# Search for the share of Ti replaced by V at which Ti2N (rutile) reaches a target lattice parameter c

At which share of Ti replaced by V does the lattice parameter c of Ti2N (rutile) reach 2.964 Å, within 0.003 Å? Calculations with HSE12 in the unnamed code answer this. The settings open to calculation are 0, 6.25, 12.5 and 25 %, and no others.

The search starts at 0 %, with a result of 2.995 Å. The result of the first run, made at an end of the range, is too high. Only settings on one side are left, and 12.5 % comes next, giving 2.972 Å. The last step went the right way but not far enough. At 25 % the result is 2.958 Å. Between the neighbouring settings 12.5 % and 25 % the result passes 2.964 Å without either coming within the tolerance. The nearest result is 2.958 Å, for 25 %. A straight line between the two gives the target at about 19.6 %.